Target: a density of 8.71 g/cm³, with a tolerance of 0.30 g/cm³, from a pool of 12 crystals that contain cobalt. We calculate candidates one by one with MACE-MPA-0 in MACE.

We already have the mean atomic mass of each candidate, shown below.

| candidate | structure | mean atomic mass (u) |
|---|---|---|
| MnCoNi6 | P4/mmm | 58.25 |
| MnCo2WP2 | Pmn2_1 | 69.77 |
| HfCoW | Fmmm | 140.42 |
| TiNbAl3Co3 | R-3m | 49.81 |
| CoNi5PdIrSi8 | Pm | 54.73 |
| CoCu2Sn | Heusler | 76.18 |
| ZrCo6Si3Ge3 | P-6m2 | 57.46 |
| Fe3Co2Ni | P4/mmm | 57.35 |
| Ta5CoMo4 | P4/mmm | 134.75 |
| CoNi3 | Cmmm | 58.75 |
| Fe2CoNiB2 | Fmm2 | 41.82 |
| CoNiPd2 | P4/mmm | 82.62 |

The choice follows a trend seen for crystals that contain cobalt. Earlier results show that a higher mean atomic mass mostly comes with a higher density.

The first candidate is CoCu2Sn, and its density comes out as 9.06 g/cm³. Too high, which points to a lower mean atomic mass. MnCo2WP2, at 69.77 u, gives 10.00 g/cm³. Against the rule of thumb, MnCo2WP2 landed further from the target. The mean atomic mass clearly is not the whole story, so we keep going. Since that is too high, we choose CoNi5PdIrSi8, with a lower mean atomic mass of 54.73 u, and obtain 7.17 g/cm³. Drawing a line through the last two points, the target sits near a mean atomic mass of 62.91 u. CoNi3 comes closest with 58.75 u and gives 8.91 g/cm³. The search stops with this crystal, since it is the one we were looking for.